## Target minimum direct gap: a search over crystals of space group R-3m

Target: a minimum direct gap of 2.937 eV, within 0.100 eV, among 15 crystals of space group R-3m. Candidates are computed one by one using LDA in FLEUR. These calculations use structures relaxed with r2SCAN+D3(BJ). Known values of the mean atomic mass for the candidates:

```json
[
  {"candidate": "La2GeBr2", "mean atomic mass (u)": 102},
  {"candidate": "ZnTe", "mean atomic mass (u)": 96},
  {"candidate": "ZrS2", "mean atomic mass (u)": 52},
  {"candidate": "HgBr2", "mean atomic mass (u)": 120},
  {"candidate": "ScHO2", "mean atomic mass (u)": 19},
  {"candidate": "BSe", "mean atomic mass (u)": 45},
  {"candidate": "ZnBr2", "mean atomic mass (u)": 75},
  {"candidate": "Bi2Te3", "mean atomic mass (u)": 160},
  {"candidate": "CdBr2", "mean atomic mass (u)": 91},
  {"candidate": "BS", "mean atomic mass (u)": 21},
  {"candidate": "BTe", "mean atomic mass (u)": 69},
  {"candidate": "La2SeCl2F2", "mean atomic mass (u)": 67},
  {"candidate": "CdCl2", "mean atomic mass (u)": 61},
  {"candidate": "Bi2Te2S", "mean atomic mass (u)": 141},
  {"candidate": "MgTe", "mean atomic mass (u)": 76}
]
```

Following earlier results for crystals of space group R-3m, in which a higher mean atomic mass mostly came with a smaller minimum direct gap, the choice is made accordingly.

1. For HgBr2, the first candidate, the result is 1.478 eV.
2. Below the target, hence MgTe next, whose mean atomic mass of 76 u is lower. Result: 1.976 eV.
3. Since the value is too low, we pick BSe with its lower mean atomic mass (45 u) and obtain 2.838 eV.

That matches 2.937 eV within tolerance, and this crystal is the one looked for, found after three runs.